# A screen of crystals of four elements by formation energy

Out of 15 crystals of four elements, which one has a formation energy of -1.5537 eV/atom (within 0.1000 eV/atom)? To find out, we calculated the formation energy for the candidates one after the other, using PW91 in VASP.

Here is the mean atomic mass of each candidate, which is known before the search starts.

| candidate | structure | mean atomic mass (u) |
|---|---|---|
| TaNbCN | P-6 | 75.0 |
| HfTaWC | P-6m2 | 138.8 |
| VMnCr4O8 | F-43m | 31.6 |
| YAlAsP | Pmm2 | 55.4 |
| Ba2LaRuO6 | R-3 | 61.1 |
| BaSiCO | P3m1 | 48.4 |
| Hf2Ti2ZnAu | Cm | 119.2 |
| BaGeCO | P3m1 | 59.5 |
| TaCo6SiGe | P-6 | 70.6 |
| HfMoPC | P3m1 | 79.4 |
| Cd2SnPb2S5 | R3m | 91.8 |
| Li2TaNbO6 | R3 | 38.4 |
| ZrHf2SiO8 | Pmmm | 50.4 |
| Zr2TaSbN4 | P-6m2 | 67.6 |
| SrCaSn2O6 | Fm-3m | 46.1 |

To pick candidates, we used a trend from earlier results for crystals of four elements. There, a higher mean atomic mass mostly comes with a higher formation energy.

1. First we calculated TaNbCN: -0.6954 eV/atom.
2. The result is too high. ZrHf2SiO8, with a mean atomic mass of 50.4 u, is a candidate with a lower mean atomic mass, and it gives -3.1931 eV/atom.
3. From a straight line through the last two results, the target lies at a mean atomic mass of about 66.5 u. The nearest candidate left is Zr2TaSbN4, with 67.6 u, giving -0.8800 eV/atom.
4. A linear estimate based on the last two results gives a mean atomic mass of about 62.6 u. Of the remaining crystals, Ba2LaRuO6 is closest at 61.1 u, and its result is -2.4630 eV/atom.

That is where we had to stop. Our results and the search rule point to a mean atomic mass somewhere between 61.1 u and 67.6 u, and none of the candidates left on the list sits in that range. Zr2TaSbN4 came closest, with -0.8800 eV/atom.